### Search over strain along [001] under uniaxial stress for the target uniaxial stress of AlAs (zinc blende)

Runs with r2SCAN in VASP determine at which strain along [001] under uniaxial stress the uniaxial stress of AlAs (zinc blende) equals -0.78 GPa, within 0.08 GPa. For this question, the workflow performs runs at -1, -0.5, +0.5 and +1 % and at no intermediate setting.

The first run, at +0.5 %, gives 0.41 GPa.

The value so far is too high. Since more stretching needs more tensile stress, the search moves to -1 %, which gives -0.80 GPa.

With the result inside the tolerance around the target of -0.78 GPa, the search finishes after two runs.